The volume per atom of V2Zn2O7 (C2/m) as a function of pressure

The question here: at what pressure does the volume per atom of V2Zn2O7 (C2/m) reach 12.29 Å³, within 0.05 Å³? We answer it with PBE calculations in VASP 6.6.1. In this set of calculations, runs are possible at 0, 1.5, 3 and 6 GPa and nowhere in between.

A first run at 0 GPa comes out at 13.05 Å³. We are too high at the moment. Recall that pressure lowers the volume per atom. Following that, we try 3 GPa next, which gives 12.28 Å³. That meets the target, so we stop after two runs. If we interpolate between the runs, the value hits 12.29 Å³ exactly at roughly 2.96 GPa.